### Pressure needed to reach a target mean nearest-neighbour distance in ZrC (rock salt)

For ZrC (rock salt), the question is which pressure gives a mean nearest-neighbour distance of 2.307 Å, within 0.002 Å. Calculations with SCAN, run in GPAW 26.7.0, are used to answer it. Keep in mind that runs exist only for 0, 4, 8, 12 and 16 GPa, so the answer must be one of these settings.

We begin at 16 GPa, where the calculation gives 2.302 Å. Because pressure usually brings the atoms closer together, a result that is too low tells us which side to search on. The next run uses 8 GPa and gives 2.324 Å. With the target bracketed by the runs at 8 GPa and 16 GPa, the next setting is 12 GPa, between them. This gives 2.313 Å. The target of 2.307 Å lies between the results for 12 GPa and 16 GPa, which are neighbouring settings, but neither result is within the tolerance. The closer of the two is 16 GPa, at 2.302 Å. A straight line between the two results reaches the target at about 14.2 GPa.